The aim is to find the strain along [110] under uniaxial stress at which BAsO4 (I-4) reaches a volume per atom of 12.20 Å³, to within 0.01 Å³. We use PBE calculations, run in VASP. Calculations are only available at the following settings: 0, +1, +2 and +3 %.

Our first run is at 0 % and gives 12.05 Å³. With the value too low at this point, the physics helps: stretching a crystal usually gives it more volume. Following that, the next setting is +1 %, which gave 12.13 Å³.

Following a straight line through the last two runs, the target falls at about +1.9 %. So the next run is at +2 %, the nearest available setting, giving 12.20 Å³. With that, the result is within the tolerance and the search is done.